### Selecting among crystals that contain gallium a crystal with a prescribed minimum direct gap

Using LDA in VASP 6.6.1, the minimum direct gap is calculated for one candidate after another, in order to find which of 11 crystals that contain gallium reaches 0.861 eV within 0.030 eV. The table below lists the volume per atom of each candidate, as obtained in earlier calculations.

| candidate | volume per atom (Å³) |
|---|---|
| Ga2SeS (P3m1) | 21.96 |
| Y3AlGaIn3N8 (Cm) | 12.06 |
| GaB2AsN2 (Cm) | 9.81 |
| GaSe (P6_3/mmc) | 23.49 |
| Ga4TeSe2S (P3m1) | 24.01 |
| AlGaIn2P4 (P-4m2) | 22.21 |
| GaAs (wurtzite) | 22.07 |
| GaInP2 (Pmn2_1) | 22.08 |
| AlGa3Sb4 (Amm2) | 28.05 |
| Sc2GaN3 (C2/m) | 10.39 |
| AlGaInN3 (P2_1) | 11.96 |

The choice is guided by earlier results for crystals that contain gallium: where the volume per atom is larger, the minimum direct gap mostly takes a smaller value. For GaInP2, the first candidate, the calculation gives 0.902 eV. The result lies above the target. The next choice is therefore AlGaIn2P4, whose volume per atom of 22.21 Å³ is larger. Its result is 1.295 eV. For AlGaIn2P4, the result moved in the wrong direction, which shows that the volume per atom is not the sole guide. The search is continued. Since the value is too high, a candidate with a larger volume per atom is chosen, namely AlGa3Sb4 (28.05 Å³). The calculation gives 0.215 eV. The last two results suggest, by a linear estimate, a volume per atom of about 24.56 Å³. Ga4TeSe2S is closest among those left, at 24.01 Å³. It yields 0.529 eV. As the value falls short of the target, the next candidate should have a smaller volume per atom. This is GaSe, at 23.49 Å³, which gives 0.849 eV. As this agrees with the target value of 0.861 eV within the tolerance, this crystal is the one sought.